The aim is to find, among 10 crystals of space group Fm-3m that contain fluorine, a crystal whose minimum direct gap is 2.6 eV, to within 0.1 eV. Candidates are calculated one after the other using r2SCAN in GPAW. The structures used here come from an earlier relaxation with PBEsol.

The mean atomic mass of each candidate is already known and listed below.

```
candidate,mean atomic mass (u)
KNa2ScF6,24
KNa2AlF6,23
KNa2BiF6,41
Cs2InAgF6,60
Na3InF6,30
Cs2PdF6,54
Cs2GaAgF6,56
Rb2NiF6,38
Cs2AlAgF6,51
Cs2ScAgF6,53
```

For crystals of space group Fm-3m that contain fluorine, earlier results point to a simple pattern: the mean atomic mass and the minimum direct gap tend to move in opposite directions. A higher mean atomic mass mostly means a smaller minimum direct gap, and the choice follows from that.

Starting with KNa2ScF6, the calculation gives 6.0 eV.

To bring the value down, a crystal with a higher mean atomic mass is needed. Cs2GaAgF6, with a mean atomic mass of 56 u, gives 3.2 eV.

That is above the target. Next comes Cs2InAgF6, with a higher mean atomic mass of 60 u, and it gives 2.6 eV.

This is the crystal that was being looked for, so the search ends here.